We look among 12 crystals of space group Cm that contain selenium for one with a transverse speed of sound of 1.6 km/s, within 0.1 km/s. The candidates are calculated one after the other with Stillinger-Weber, using LAMMPS. Previous calculations provide the volume per atom of each candidate, and the table below gathers them together.

| candidate | volume per atom (Å³) |
|---|---|
| Zn6Cd2SeS7 | 21.443 |
| Zn3CdTeSe2S | 24.665 |
| ZnCd5SeS5 | 24.427 |
| Zn4CdSeS4 | 21.459 |
| Zn3CdTeSeS2 | 23.943 |
| Hg5Te3Se2 | 31.382 |
| ZnCdHg4Te3Se3 | 29.848 |
| Zn2Cd3Te2Se2S | 27.204 |
| ZnCd4Se3S2 | 25.435 |
| Zn3HgTe2Se2 | 26.765 |
| Zn3Cd2SeS4 | 22.376 |
| Zn10TeSe8S | 23.097 |

For crystals of space group Cm that contain selenium, previous results indicate that the transverse speed of sound is mostly lower where the volume per atom is larger. The search makes use of this when choosing the next crystal. The first candidate is Hg5Te3Se2, whose transverse speed of sound comes out as 1.4 km/s. The result is below the target. We therefore move to a smaller volume per atom and take ZnCdHg4Te3Se3 (29.848 Å³), which gives 1.6 km/s. This crystal is therefore the one we were looking for, and no further candidates need checking.